Which of 14 crystals of space group I-4 that contain phosphorus has a density of 3.5 g/cm³ within 0.1 g/cm³? To answer this, candidates were calculated one after another using PBE as implemented in GPAW. The table below lists the candidates together with their mean atomic mass, which is known in advance.

```
candidate  mean atomic mass (u)
ScPO4                     23.32
MgSi2GeP4                 34.63
NaGe2BiP4                 62.64
Al5AsP4                   33.37
ZnGeSn2P4                 62.42
LiGe2BiP4                 60.63
AgGe2BiP4                 73.25
KGe2BiP4                  64.65
LiAlSn2P4                 49.40
MgCdGe2P4                 50.73
Si2GeSnP4                 46.43
InGe2BiP4                 74.12
In5AsP4                   77.29
Hf2ZnGeP4                 77.36
```

Previous results for crystals of space group I-4 that contain phosphorus show a general tendency for the density to be higher when the mean atomic mass is higher, and candidates were chosen with this in mind. We began with AgGe2BiP4, obtaining a density of 5.0 g/cm³. Being above the target, this result points to a lower mean atomic mass. LiAlSn2P4, with 49.40 u, was therefore calculated next and gives 3.5 g/cm³. This crystal meets the requirement, and no further candidates were examined.